Goal: a mean nearest-neighbour distance of 2.617 Å for CsCu2Br3 (Cmcm), within 0.001 Å, by choice of pressure. The runs are done with PET-OMAD-S in UPET 0.3.1. The calculations can be set up for the following settings and no others: 0, 1, 2 and 3 GPa.

The first run, at 0 GPa, gives 2.620 Å.

The value so far is too high. Since pressure usually brings the atoms closer together, the next run uses 1 GPa. It gives 2.615 Å. Between the neighbouring settings 0 GPa and 1 GPa the result passes the target of 2.617 Å, yet neither falls within the tolerance. The closer one is 1 GPa, at 2.615 Å. By linear interpolation the target would be reached at about 0.6 GPa.